### Pressure and the lattice parameter a of BaSrZr2S6 (P-6m2)

This section asks one question. What pressure gives BaSrZr2S6 (P-6m2) a lattice parameter a of 6.70 Å, within 0.01 Å? Runs with PBEsol in VASP 6.6.1 settle it. We can compute results at 0, 0.5, 1 and 2 GPa, and at no other setting.

We start at 0 GPa. The result is 6.72 Å.

A value that is too high calls for a change of setting. Since pressure usually shortens the lattice parameters, the change went toward 0.5 GPa. This gave 6.69 Å. The result lies within the tolerance. No further runs are needed.